## Searching sheets that contain iodine for a wanted ionisation energy

I am searching 13 sheets that contain iodine for an ionisation energy of 5.938 eV, within 0.070 eV, calculating one candidate at a time with HSE06@PBE in GPAW 26.7.0. I used structures relaxed beforehand with r2SCAN. The band gap for every candidate is known from previous runs. Here they are:

| candidate | band gap (eV) |
|---|---|
| ZrTe2I2 | 1.85 |
| PbI2 | 3.19 |
| LaTe2I2 | 1.76 |
| NbS2I2 | 2.37 |
| CaI2 | 5.19 |
| KI | 4.96 |
| InI | 2.81 |
| HfTe2I2 | 1.85 |
| TlI | 3.34 |
| SbI3 | 2.83 |
| MgI2 | 4.63 |
| YTe2I2 | 1.67 |
| ZrI2 | 0.85 |

Previous results for sheets that contain iodine link a larger band gap with a higher ionisation energy in most cases, and I choose the next candidate with that in mind. Candidate 1 is MgI2. Result: 7.039 eV. That is too high, so next is a crystal with a smaller band gap: SbI3, at 2.83 eV. It gives 6.565 eV. To bring the value down I chose LaTe2I2, whose band gap of 1.76 eV is smaller. Its result is 6.078 eV. By a straight line through the last two points, the target lies at a band gap of about 1.45 eV. Of the candidates left, YTe2I2 is closest with 1.67 eV. It gives 5.986 eV. Close enough to 5.938 eV. This is the one.